Goal: a Fermi velocity of 5.937 ×10⁵ m/s (within 0.020 ×10⁵ m/s) for Rh (fcc), to be reached by adjusting the pressure. All runs used PBE+SOC in SIESTA. We could run the calculations at 0, 5, 10 and 15 GPa, and at no other settings.

The series began at 0 GPa, with a result of 5.614 ×10⁵ m/s. The result of the first run, made at an end of the range of settings, was too low. That left only the settings on one side. 10 GPa was tried next and gave 5.924 ×10⁵ m/s. This result was close enough to the target of 5.937 ×10⁵ m/s, within the tolerance, and the search was finished.